# Matching a chosen minimum direct gap within crystals that contain magnesium

Aim: find among 11 crystals that contain magnesium one whose minimum direct gap is 2.95 eV, within 0.06 eV. Candidates are run one by one with r2SCAN+rVV10 in VASP. Before these calculations, all structures were relaxed with rev-vdW-DF2.

The mean atomic mass of every candidate is already known and is listed below.

| candidate | structure | mean atomic mass (u) |
|---|---|---|
| MgIn2Se4 | R-3m | 81.4 |
| MgZnO2 | P4mm | 30.4 |
| MgSnO2 | P4mm | 43.8 |
| Mg2CdPbO4 | P4mm | 54.0 |
| MgSn3O4 | P4mm | 55.6 |
| Mg3GeO4 | Cm | 26.2 |
| MgGeSn2O4 | Cm | 49.8 |
| MgPbO2 | P4mm | 65.9 |
| MgSn2O3 | P4/nmm | 51.6 |
| MgCl2 | R-3m | 31.7 |
| MgGeO2 | P4mm | 32.2 |

As a guide: in earlier results for crystals that contain magnesium, a higher mean atomic mass usually came with a smaller minimum direct gap.

Starting with MgPbO2: 2.66 eV.

Since that is too low, MgSn3O4 is run next for its lower mean atomic mass (55.6 u). It gives 2.00 eV.

The rule of thumb fails for MgSn3O4, whose result is further off than before. So more than mean atomic mass is at work here. Carrying on. As the result is below the target, the next candidate should have a lower mean atomic mass. MgSnO2, at 43.8 u, comes out at 2.42 eV.

On a straight line through the last two results, the target would lie at a mean atomic mass of roughly 28.9 u. Among the remaining candidates MgZnO2 comes closest, with 30.4 u. It gives 2.01 eV.

MgZnO2 does not follow the rule of thumb: its result is further from the target. Mean atomic mass alone is not enough to guide the choice, and we go on. As the result is below the target, the next candidate should have a lower mean atomic mass. Mg3GeO4, at 26.2 u, comes out at 2.93 eV.

That matches the target of 2.95 eV. Search closed after five runs.